Finding the strain along [001] under uniaxial stress that gives PtIr7 (Fmm2) a chosen volume per atom

At what strain along [001] under uniaxial stress does PtIr7 (Fmm2) reach a volume per atom of 14.441 Å³, to within 0.020 Å³? Calculations with PBEsol in VASP 6.6.1 answer this. The runs are restricted to -3, -1.5, 0, +1.5 and +3 %. No other settings can be used.

At 0 %, the first value obtained is 14.262 Å³.

The current value is too low. It is known that stretching a crystal usually gives it more volume, so +3 % is the sensible next step. The run at +3 % gives 14.454 Å³.

That is close enough to the target of 14.441 Å³, and the search stops after two runs.

Interpolated between the runs, the setting for exactly 14.441 Å³ is about +2.80 %.